Here the search runs over crystals, not settings: 10 crystals that contain hafnium, each calculated in turn with r2SCAN in VASP, until one has a density of 7.9 g/cm³ within 0.2 g/cm³.

For guidance we use the mean atomic mass, which is known for all candidates:

```
candidate          structure  mean atomic mass (u)
BaSrHf2O6              Fm-3m                 67.79
BaCaZrHfO6                Pm                 54.31
CaHfO3      cubic perovskite                 53.31
HfWC2                  P-6m2                 96.59
Hf2CN                   C2/m                 95.75
BaNaHfBiO6             F-43m                 64.38
HfTi2MoSi4              Pmmm                 60.31
HfGeN2O                 I4mm                 59.03
MgSc2HfO6              P-3m1                 38.87
NaLaHf2O6              Fm-3m                 61.49
```

We can use a trend from earlier results: in crystals that contain hafnium, a higher mean atomic mass usually comes with a higher density.

The calculation for BaNaHfBiO6, the first candidate, gives 7.5 g/cm³.

Too low. We pick a crystal with a higher mean atomic mass, BaSrHf2O6 (67.79 u), and get 8.0 g/cm³.

So this is the crystal we wanted, found after two runs.